At which strain along [11-20] under uniaxial stress does the mean nearest-neighbour distance of HfSe2 (CdI2 type) come to 2.6610 Å, within 0.0006 Å? This is answered with calculations in VASP, using r2SCAN+D3(BJ). The available settings are limited to -1.5, -1, -0.5 and 0 %.

We begin with a run at −1.5 %. This gives 2.6531 Å. At this point the value is too low. The relevant fact is that stretching a crystal usually moves its atoms apart. This points to −0.5 % as the next setting. The run gives 2.6590 Å. A straight line through the last two runs reaches the target at about −0.16 %. The nearest available setting is 0 %. It gives 2.6621 Å. The search ends without a match. The target 2.6610 Å falls between the results of the neighbouring settings −0.5 % and 0 %. Neither lies within the tolerance. The best of the two is 0 %, at 2.6621 Å. Interpolating linearly, the target would be reached near −0.18 %.